The target is a density of states near the Fermi level of 0.300 states/eV per atom within 0.010 states/eV per atom. Candidates are 11 crystals that contain tantalum, calculated successively with HSE06 in the unnamed plane-wave code. The table gives the known mean atomic mass of every candidate.

```json
[
  {"candidate": "ZrTaNb2N4 (P3m1)", "mean atomic mass (u)": 64},
  {"candidate": "Hf2TaC3 (I4/mmm)", "mean atomic mass (u)": 96},
  {"candidate": "TaMo3N4 (P-3m1)", "mean atomic mass (u)": 66},
  {"candidate": "TaC (rock salt)", "mean atomic mass (u)": 96},
  {"candidate": "Ta3WSi2 (Fmm2)", "mean atomic mass (u)": 130},
  {"candidate": "Zr3TaC4 (Cmmm)", "mean atomic mass (u)": 63},
  {"candidate": "TaRu (Cmmm)", "mean atomic mass (u)": 141},
  {"candidate": "HfTa3Si2 (Fmm2)", "mean atomic mass (u)": 130},
  {"candidate": "TiTaSi (P4/nmm)", "mean atomic mass (u)": 86},
  {"candidate": "TaVSi2As2 (P4mm)", "mean atomic mass (u)": 73},
  {"candidate": "ZrTaSi (P4/nmm)", "mean atomic mass (u)": 100}
]
```

Earlier results show that crystals that contain tantalum with a higher mean atomic mass mostly have a higher density of states near the Fermi level. The selection follows this trend.

We start with TaRu, whose density of states near the Fermi level comes out as 0.628 states/eV per atom.

This is too high, so a crystal with a lower mean atomic mass follows: Zr3TaC4 (63 u), giving 0.156 states/eV per atom.

Joining the last two results by a straight line gives a mean atomic mass of about 87 u for the target. TiTaSi, with 86 u, is nearest and gives 0.458 states/eV per atom.

A straight line through the last two results puts the target at a mean atomic mass of about 74 u. Of the remaining candidates, TaVSi2As2 (73 u) comes nearest and gives 0.160 states/eV per atom.

No untried candidate has a mean atomic mass between 73 u and 86 u, the interval implied by the results so far and by the rule guiding the search. The search therefore ends without a match. The closest result is 0.160 states/eV per atom, for TaVSi2As2.